Calculations with PBEsol in GPAW are used to find which of 16 crystals of 5 elements has an effective electron mass of 0.35 mₑ, within 0.01 mₑ. They are made for one candidate at a time. The table below lists the minimum direct gap of each candidate, as known from earlier calculations.

```json
[
  {"candidate": "BaSrZrHfO6", "structure": "Pmmm", "minimum direct gap (eV)": 3.441},
  {"candidate": "Mg2Pb4TeSe4S", "structure": "Amm2", "minimum direct gap (eV)": 0.531},
  {"candidate": "BaZrSnPbO6", "structure": "Pmmm", "minimum direct gap (eV)": 3.205},
  {"candidate": "CsRbSnI5F", "structure": "Imm2", "minimum direct gap (eV)": 0.496},
  {"candidate": "CsKAgSbCl6", "structure": "P4/nmm", "minimum direct gap (eV)": 1.989},
  {"candidate": "Zn6Cd2TeSeS6", "structure": "Pm", "minimum direct gap (eV)": 0.552},
  {"candidate": "Ba2Ca2BiAsS", "structure": "I4mm", "minimum direct gap (eV)": 0.371},
  {"candidate": "CdCu2SiSe2S2", "structure": "Fmm2", "minimum direct gap (eV)": 0.713},
  {"candidate": "HfSiGePbO8", "structure": "P2", "minimum direct gap (eV)": 1.586},
  {"candidate": "KCdCO3F", "structure": "P-6m2", "minimum direct gap (eV)": 1.958},
  {"candidate": "CsRbTlBiCl6", "structure": "F-43m", "minimum direct gap (eV)": 1.643},
  {"candidate": "Li2HgSnSe3S", "structure": "Cm", "minimum direct gap (eV)": 0.914},
  {"candidate": "ZrHfSnPb3O9", "structure": "P3m1", "minimum direct gap (eV)": 2.930},
  {"candidate": "BaSrZrSnO6", "structure": "F-43m", "minimum direct gap (eV)": 4.240},
  {"candidate": "Ca2MgAs2H4O10", "structure": "P-1", "minimum direct gap (eV)": 4.088},
  {"candidate": "ZnCdCu4Si2Se8", "structure": "Pm", "minimum direct gap (eV)": 0.411}
]
```

In earlier results for crystals of 5 elements, the crystals whose minimum direct gap is larger mostly have an effective electron mass that is larger. This trend guides the choice.

The first candidate is CsRbTlBiCl6, whose effective electron mass comes out as 0.26 mₑ. This is too low, so the next candidate should have a larger minimum direct gap: ZrHfSnPb3O9, with a minimum direct gap of 2.930 eV. It gives 0.35 mₑ. Its result lies within the tolerance of the target, so this is the crystal sought, found after two runs.